At which biaxial strain in the (100) plane does the volume per atom of SnO2 (I4_1/amd) reach 13.20 Å³, within 0.04 Å³? This question is answered by calculations with PBEsol in VASP 6.6.1. Each run must use one of the following settings: -4.5, -3, -1.5 and 0 %.

The run at 0 % serves as a starting point and gives 13.79 Å³. The value obtained so far is too high. Since stretching a crystal usually gives it more volume, the next run uses -1.5 %, which gives 13.50 Å³. A straight line through the last two runs reaches the target at about -3.1 %. The nearest available setting is -3 %, which gives 13.22 Å³. This result lies within the tolerance of the target, and the search ends here.